The task is to find, among 15 crystals that contain sulfur, a crystal with a minimum direct gap of 2.3 eV. The tolerance is 0.1 eV. The calculations use HSE06 in PySCF, one candidate at a time. Before these calculations, the structures were relaxed with another method. That method was PBEsol. The mean atomic mass of all candidates is already available. It is listed below.

| candidate | structure | mean atomic mass (u) |
|---|---|---|
| Cs2HgS | Heusler | 124.6 |
| CdS | rock salt | 72.2 |
| SnPb3S4 | P4/mmm | 108.6 |
| Cd2HgS3 | I-4m2 | 86.9 |
| SnS | Pnma | 75.4 |
| K2S3 | Cmc2_1 | 34.9 |
| Zn4Se3S | P-4m2 | 66.3 |
| ZnS | P6_3mc | 48.7 |
| AlCuS2 | I-42d | 38.7 |
| CdS | wurtzite | 72.2 |
| CdPbSeS | R3m | 107.7 |
| TlBiS2 | R-3m | 119.4 |
| Tl2BiSbS4 | C2/m | 108.5 |
| Cd4SeS3 | P3m1 | 78.1 |
| NbAg3S4 | P-43m | 68.1 |

We use a rule from earlier results for crystals that contain sulfur. In these crystals, the minimum direct gap mostly falls as the mean atomic mass rises. So a higher mean atomic mass points to a smaller minimum direct gap.

We start with Cd2HgS3. The calculation gives 1.2 eV. The value is too low. We therefore choose a crystal with a lower mean atomic mass. That crystal is ZnS, with 48.7 u. It gives 3.2 eV. The last two results define a straight line. That line reaches the target at a mean atomic mass of about 65.9 u. Of the candidates left, Zn4Se3S is nearest (66.3 u). It yields 2.3 eV. The result lies within the tolerance. So this is the crystal sought.